The task is to find, among 13 crystals that contain arsenic, a crystal whose minimum direct gap is 3.065 eV, allowing a deviation of 0.100 eV. We calculate the candidates one after another with RPBE in GPAW 26.7.0. All structures had been relaxed beforehand, using PBE.

For every candidate the mean atomic mass is already known, as listed in the following table.

```json
[
  {"candidate": "Al2GaAsP2", "structure": "Cm", "mean atomic mass (u)": 43.4},
  {"candidate": "GaAsO4", "structure": "P3_121", "mean atomic mass (u)": 34.8},
  {"candidate": "In5AsP4", "structure": "Imm2", "mean atomic mass (u)": 77.3},
  {"candidate": "RbAsF6", "structure": "R-3", "mean atomic mass (u)": 34.3},
  {"candidate": "AlAs", "structure": "zinc blende", "mean atomic mass (u)": 51.0},
  {"candidate": "Ca3SbAs", "structure": "Pmm2", "mean atomic mass (u)": 63.4},
  {"candidate": "Li2TaAsO6", "structure": "R3", "mean atomic mass (u)": 36.6},
  {"candidate": "Li2TaAsO6", "structure": "R-3", "mean atomic mass (u)": 36.6},
  {"candidate": "AlIn2AsP2", "structure": "P3m1", "mean atomic mass (u)": 65.6},
  {"candidate": "Al5GaAs4P2", "structure": "Cm", "mean atomic mass (u)": 47.2},
  {"candidate": "AlIn3As4", "structure": "P-43m", "mean atomic mass (u)": 83.9},
  {"candidate": "GaInAsP", "structure": "R3m", "mean atomic mass (u)": 72.6},
  {"candidate": "Ga5AsP4", "structure": "Imm2", "mean atomic mass (u)": 54.7}
]
```

Within crystals that contain arsenic, earlier results show that the minimum direct gap is mostly smaller when the mean atomic mass is higher. This observation guides the choice that follows. For the first run we choose AlIn3As4, and obtain 0.152 eV. The result lies below the target. We therefore turn to AlAs, which has a lower mean atomic mass of 51.0 u, and obtain 1.893 eV. This is too low, so we next choose a crystal with a lower mean atomic mass: Li2TaAsO6 (R3), whose mean atomic mass is 36.6 u. It gives 3.085 eV. Its value matches the target of 3.065 eV within the tolerance, so this crystal is the one we sought.